Strain along [100] under uniaxial stress required for a target mean nearest-neighbour distance in Si7Sn (Cm)

The question was at which strain along [100] under uniaxial stress the mean nearest-neighbour distance of Si7Sn (Cm) reached 2.4406 Å, within 0.0006 Å. It was answered with GFN1-xTB calculations in tblite. Runs were available for 0, +1.5, +3 and +4.5 %, and only for these.

A first run was made at 0 %. It gave 2.4291 Å. It is known that stretching a crystal usually moves its atoms apart. With the value too low, +1.5 % was chosen next and gave 2.4344 Å. A linear estimate from the last two runs put the target at about +3.3 %. The run was made at +3 %, the closest setting available, and gave 2.4377 Å. Taking a straight line through the previous two runs, the target lay at about +4.3 %. +4.5 % was the nearest setting available and gave 2.4405 Å. The result lay within the tolerance of the target, so no further runs were made.